This section searches for the share of Se replaced by Te at which MgCdSeS (Pmm2) has a mean nearest-neighbour distance of 2.52 Å, within 0.01 Å. The runs use PET-OMAD-S in UPET 0.3.1. No values are stored for settings other than 0, 25, 50, 75 and 100 %.

A first calculation at 50 % yields 2.54 Å. At this point the value is too high. To find out which way to go, a run at 75 % is added, and it gives 2.55 Å. Since the result moved in the wrong direction, 25 %, on the other side, is tried next and gives 2.52 Å. With the target of 2.52 Å met within the tolerance, the search ends.